Finding the strain along [001] under uniaxial stress that gives Ba3In2O6 (I4/mmm) a target volume per atom

The question is which strain along [001] under uniaxial stress gives Ba3In2O6 (I4/mmm) a volume per atom of 17.228 Å³, within 0.020 Å³. Runs at several settings with PBEsol in Quantum ESPRESSO 7.5 answer it. For reference, the available settings are -2.4, -1.2, 0, +1.2 and +2.4 %, and no others.

The search starts at 0 %, with a result of 17.117 Å³. So far the result is too low, and stretching a crystal usually gives it more volume. The search therefore continues with +2.4 %, and the value becomes 17.336 Å³. From the last two runs, a linear estimate gives roughly +1.2 %. The next run is at +1.2 %, the nearest available setting, with a result of 17.226 Å³. With this, the target of 17.228 Å³ is reached within the tolerance, and no further runs are needed.

Below, the runs described in this text are set out in the order they were done.

```
strain (%)  volume per atom (Å³)
0                         17.117
2.4                       17.336
1.2                       17.226
```